The question here is at which pressure the density of HfMoN2 (P-6m2) reaches 11.927 g/cm³, within 0.030 g/cm³. We answer it with PBEsol calculations in VASP. Calculations are possible at 0, 5, 10 and 15 GPa, and at no other settings.

The first run, at 10 GPa, gives 12.087 g/cm³. Running 5 GPa next gives 11.913 g/cm³. This setting was chosen because the value was too high and pressure raises the density. The result falls within the tolerance, which completes the search.